The volume per atom of SnSeS (P6_3mc) should come to 24.16 Å³, give or take 0.03 Å³. We vary the biaxial strain in the (0001) plane and compute the volume per atom with PBE+D3(BJ) in VASP 6.6.1. The search is limited to -0.8, 0, +0.8 and +1.6 %. Runs at other settings are not possible.

We start at 0 %. The result is 23.96 Å³.

Because stretching a crystal usually gives it more volume, a result that is too low calls for a move toward +0.8 %. That run gives 24.16 Å³. The result meets the tolerance. We stop here.